## Setting the strain along [0001] under uniaxial stress to match a wanted transverse strain for GaInO3 (R32)

We want to find the strain along [0001] under uniaxial stress at which GaInO3 (R32) has a transverse strain of -0.16 %, give or take 0.04 %. The runs use PBEsol in VASP. Calculations are possible at -1.5, -0.75, +0.75 and +1.5 %, and at no other settings.

The first run, at +1.5 %, gives -0.37 %.

The result so far is too low. Since a crystal that is stretched in one direction usually shrinks across it, the next run moves to -0.75 %, which gives 0.19 %.

Going by a straight line through the two latest results, the target should be at roughly +0.66 %. So we take +0.75 %, the nearest available, and obtain -0.18 %.

That is close enough to -0.16 %, and the search ends after three runs.